The question is which of 12 crystals of space group C2 reaches a formation energy of −2.2296 eV/atom, to within 0.1000 eV/atom. Each candidate is calculated separately with SevenNet-l3i5, using SevenNet 0.13.0.

From earlier calculations, the mean nearest-neighbour distance of every candidate is already known:

```
candidate,mean nearest-neighbour distance (Å)
Ga2In3P5,2.448
Al2Ga2InSb5,2.706
Nb4As3P,2.605
Mg3Si2GeP6,2.339
YInSi2O7,1.747
Sc3InSi4O14,1.726
Al3As2PO12,1.667
Y2TaNbO8,1.978
La2TaNbO8,1.999
In3Cu5O4,1.965
LaScNb2O8,1.977
AlGa3Ag4S8,2.367
```

To decide which candidate to try, we use what is known about crystals of space group C2. Earlier results show that those with a larger mean nearest-neighbour distance mostly have a higher formation energy.

First, Nb4As3P is calculated. The result is a formation energy of −0.7612 eV/atom. Too high. Following the rule of thumb, we pick AlGa3Ag4S8, with a smaller mean nearest-neighbour distance of 2.367 Å. The result is −0.5793 eV/atom. Against the expected tendency, AlGa3Ag4S8 moved the result away from the target. The mean nearest-neighbour distance alone does not determine the outcome. The search goes on. To lower the result, we choose a smaller mean nearest-neighbour distance. The candidate In3Cu5O4 (1.965 Å) gives −0.4533 eV/atom. In3Cu5O4 gives a result further from the target, although the rule of thumb suggested otherwise. Other factors besides the mean nearest-neighbour distance play a role. The search continues. To lower the result, we choose a smaller mean nearest-neighbour distance. The candidate Al3As2PO12 (1.667 Å) gives −2.2026 eV/atom. This result is within the tolerance, so this is the crystal being sought.